At which share of Zn replaced by Hg does the longitudinal speed of sound of ZnSe (wurtzite) reach 3.8 km/s, to within 0.1 km/s? Calculations with PBEsol in the unnamed plane-wave code answer the question. The available runs cover 0, 25, 50, 75 and 100 % and nothing in between.

A first run at 50 % returns 3.4 km/s.

To see which way the value moves after a first result that is too low, we add a run at 25 % and obtain 3.8 km/s.

The value meets the target of 3.8 km/s within the tolerance. The search is complete after two runs.